## Matching a wanted ionisation energy within sheets that contain iodine

I searched 11 sheets that contain iodine for an ionisation energy of 6.687 eV, with a tolerance of 0.050 eV, calculating one candidate at a time with r2SCAN in VASP 6.6.1. From earlier calculations I already had the mean nearest-neighbour distance of each candidate:

```
candidate      mean nearest-neighbour distance (Å)
AuI                                         2.6202
BiI3                                        3.0981
CaI2                                        3.1519
NbS2I2                                      2.4880
PbIF                                        2.8290
InI3                                        2.9386
ZnI2                                        2.8517
Cd2I3Cl                                     2.8821
GaI3                                        2.7947
CrI3                                        2.7383
Mg2Fe2I5BrCl2                               2.6735
```

For sheets that contain iodine, earlier results show that those with a larger mean nearest-neighbour distance mostly have a higher ionisation energy, so I used that to guide the choice. The first candidate is AuI, and its ionisation energy comes out as 5.107 eV. That is too low. The next candidate has a larger mean nearest-neighbour distance. It is BiI3, at 3.0981 Å, and it gives 6.815 eV. This is too high, so a crystal with a smaller mean nearest-neighbour distance is next: InI3, with 2.9386 Å. It gives 6.690 eV. So this crystal is the answer, after three runs.